**Tuning the volume per atom of Mg2Zn3O5 (R3m) by biaxial strain in the (0001) plane**

This entry determines the biaxial strain in the (0001) plane at which the volume per atom of Mg2Zn3O5 (R3m) reaches 12.60 Å³, within 0.02 Å³, using PET-OMat-S calculations in UPET. Calculations are available only at the following settings: 0, +0.8, +1.6 and +2.4 %.

The first run, at 0 %, gives 12.35 Å³. It is known that stretching a crystal usually gives it more volume. With the current value too low, the next run uses +0.8 % and yields 12.47 Å³. A straight line through the last two runs reaches the target at about +1.67 %. The nearest available setting is +1.6 %, which gives 12.60 Å³. With that, the result lies within the tolerance, and the search stops after three runs.